Calculations with PBEsol in the unnamed code are used to find the strain along [110] under uniaxial stress at which the product of resistivity and mean free path of Ti2N (rutile) comes to 12.795 ×10⁻¹⁶ Ω m², within 0.020 ×10⁻¹⁶ Ω m². Calculations can be carried out only at the following settings: 0, +0.8, +1.6 and +2.4 %.

A first run was made at 0 %, giving 12.618 ×10⁻¹⁶ Ω m².

The first run was made at an end of the available range, and the value obtained was too low. Only settings on one side therefore remain, and +1.6 % is used next. A value of 12.989 ×10⁻¹⁶ Ω m² is obtained.

A linear estimate from the last two runs places the target near +0.76 %. The closest available setting is +0.8 %, where 12.785 ×10⁻¹⁶ Ω m² was obtained.

The value is accepted, since it falls within the tolerance of the target. The search ends after three runs.